At which biaxial strain in the (100) plane does the volume per atom of VNi2 (Immm) reach 10.920 Å³, within 0.009 Å³? Calculations with PET-OMAD-S in UPET can answer this. Runs were possible at a fixed set of settings only. These were -1.5, -1, -0.5 and 0 %.

At 0 %, the calculation gives 10.978 Å³. The search tries −0.5 % next and gets 10.915 Å³. The reason for this choice is simple. The value was too high, and stretching a crystal usually gives it more volume. That meets the target of 10.920 Å³. The answer is −0.5 %, with 10.915 Å³, found after two runs. Exactly 10.920 Å³ would lie near −0.460 %, if we interpolate between the runs.